Finding the strain along [0001] under uniaxial stress at which NaY2FeO6 (R-3) reaches a target effective electron mass

To find the strain along [0001] under uniaxial stress that brings the effective electron mass of NaY2FeO6 (R-3) to 1.446 mₑ (tolerance 0.007 mₑ), we ran a series of LDA calculations in CP2K 2026.2. For the geometries, we relied on an earlier relaxation with r2SCAN. Only the settings -1.5, 0, +1.5 and +3 % are accessible in the present set of runs.

Our initial setting of 0 % gives 1.491 mₑ. This is too high. Since one run does not show which direction to take, a second run was made at -1.5 %, giving 1.445 mₑ. No further settings were tried, as this value falls within the tolerance. The search thus required two runs. The interpolated setting for exactly 1.446 mₑ is about -1.47 %.